The task is to find the strain along [11-20] under uniaxial stress at which SiC (wurtzite) has a band gap of 2.683 eV, within 0.008 eV. I use r2SCAN in Quantum ESPRESSO for the calculations. For the structures themselves I relied on a prior relaxation with PBEsol. I can only run the calculations at -1.5, -1, -0.5 and 0 %, so the answer must be picked from these settings.

The first calculation is at -1.5 %. It gives 2.524 eV. My first run already used a setting at one end of the range, and its value came out too low. That leaves only settings on one side, so I try -0.5 % next. It gives 2.634 eV. The linear estimate from the last two runs is about -0.05 %. I use 0 %, the nearest available setting, which gives 2.686 eV. This meets the target of 2.683 eV within the tolerance, and the search stops.